## Crystals that contain oxygen screened by degree of spin polarisation near the Fermi level

Calculations with PW91 in SIESTA 5.4.2 were made for one candidate after another, to find among 11 crystals that contain oxygen one with a degree of spin polarisation near the Fermi level of 42 % within 3 %. Structural relaxation had been carried out earlier with a different method, PBEsol. The table below gave the known mean atomic mass of each candidate.

| candidate | mean atomic mass (u) |
|---|---|
| BaFeO3 (cubic perovskite) | 48.23 |
| Ba2TaRuO6 (P4/mmm) | 65.27 |
| V2AlGaO6 (R3) | 29.46 |
| VSnO4 (Cmmm) | 38.94 |
| LaCoO3 (cubic perovskite) | 49.17 |
| TiBO3 (R-3c) | 21.33 |
| MoO2 (P4_2/mnm) | 42.65 |
| TiNbO4 (P-4m2) | 34.13 |
| GaCuO2 (P3m1) | 41.32 |
| VBO3 (R-3c) | 21.95 |
| SrRu2PbO6 (Imm2) | 59.30 |

Since earlier results for crystals that contain oxygen had mostly paired a higher mean atomic mass with a lower degree of spin polarisation near the Fermi level, this relation was used to pick the next candidate.

1. Calculation began with BaFeO3, whose degree of spin polarisation near the Fermi level came out at 14 %.
2. Since the value was below the target, the search moved to a lower mean atomic mass with VSnO4, at 38.94 u, which gave 100 %.
3. Following a straight line through the two latest results, the target lay at a mean atomic mass of about 45.21 u. MoO2, at 42.65 u, was the nearest of those left and gave 43 %.

This crystal met the tolerance, and the search stopped after three runs.